# Maximum zone-centre phonon frequency without LO shift of Zn4Hg4SeS7 (P3m1) as a function of strain along [0001] under uniaxial stress

Search over strain along [0001] under uniaxial stress for Zn4Hg4SeS7 (P3m1). Target maximum zone-centre phonon frequency without LO shift: 326 cm⁻¹ ± 1 cm⁻¹. Method PET-OMat-S, program UPET. Only -4.5, -3, -1.5 and 0 % are open for calculation.

At 0 % the result is 314 cm⁻¹. Run one sat at the edge of the available settings and came out too low. With one side left to search, -1.5 % is next. Result: 319 cm⁻¹. Straight-line estimate: -3.6 %. Next run at -3 %, the nearest available, returns 323 cm⁻¹. A straight line through the last two runs reaches the target near -4.1 %. Nearest available setting -4.5 % gives 326 cm⁻¹. The target is met within tolerance after four runs. No further runs.